Using rev-vdW-DF2 in VASP, we look for the share of Sb replaced by Bi at which Sb2S3 (C2/m) reaches a formation energy of −0.3784 eV/atom, allowing 0.0030 eV/atom either way. Only a fixed set of settings is available for runs, namely 0, 25, 50, 75 and 100 %.

At 100 %, the first calculation gives −0.4134 eV/atom.
With the first run at one end of the range and its value too low, the remaining choices all lie on one side. Running 50 % gives −0.3776 eV/atom.
This falls inside the tolerance, so the search is finished.